Crystals of space group R3m: selection by effective electron mass

Among 12 crystals of space group R3m, one is sought whose effective electron mass lies within 0.020 mₑ of 0.362 mₑ. The effective electron mass is obtained candidate by candidate from AM05 calculations in SIESTA 5.4.2. Structural relaxation had been carried out earlier with PBEsol.

The table below lists the band gap for each candidate, taken from earlier calculations.

```
candidate    band gap (eV)
VGaC2                 0.53
SiGe                  0.53
SiC                   1.86
ZrTiPb2O6             2.57
VInC2                 0.62
VTlC2                 0.32
Al2GaIn2As5           0.31
Si9Ge5                0.39
AlGa6As4P3            1.05
VAlC2                 0.83
YSc4In2N7             0.68
Zn5Te2Se2S            0.62
```

Earlier results for crystals of space group R3m show that those with a larger band gap mostly have a larger effective electron mass. This guides the choice of candidate.

Starting with Al2GaIn2As5, one obtains 0.040 mₑ.

The result falls short of the target. The next candidate is therefore AlGa6As4P3, whose band gap is larger at 1.05 eV, and it yields 0.184 mₑ.

A straight line through the last two results puts the target at a band gap of about 1.96 eV. Of the candidates left, SiC comes nearest (1.86 eV), and it gives 0.387 mₑ.

The search ended without a match. On the results so far and the rule that guided the search, the wanted crystal should have a band gap between 1.05 eV and 1.86 eV, but none of the untried candidates falls within that range. The closest result was that of SiC, at 0.387 mₑ.